# Screening single layers that contain sulfur for a wanted electron affinity

Question: which of 11 single layers that contain sulfur has an electron affinity of 4.472 eV, within 0.070 eV? The electron affinity is calculated for one candidate at a time, with r2SCAN in VASP 6.6.1. The crystal structures were relaxed beforehand with PBE. Earlier calculations give the band gap of each candidate:

| candidate | band gap (eV) |
|---|---|
| BiSb3Te2Se2S2 | 1.148 |
| Pt2SnS6 | 2.184 |
| MgSbS3 | 1.778 |
| HfTiSe3S | 0.244 |
| As2Se2S | 2.174 |
| Ge2Sb2S5 | 0.809 |
| In3Se2S | 1.884 |
| WSeS | 1.746 |
| Al4Ga2Se3S3 | 2.419 |
| TiS2 | 1.033 |
| Y2Ge2S5 | 1.265 |

For single layers that contain sulfur, earlier results link a larger band gap with a smaller electron affinity in most cases. Candidates are picked with this in mind. Starting with Ge2Sb2S5, the electron affinity comes out at 4.838 eV. The result is above target. Next comes TiS2, whose band gap is larger at 1.033 eV, and it gives 6.041 eV. The result for TiS2 moved away from the target, against the rule of thumb. So the band gap is not all that counts. Since the value is too high, a crystal with a larger band gap is chosen next. This is Pt2SnS6, with 2.184 eV, and it gives 4.512 eV. This is the crystal that was looked for, so the search stops here.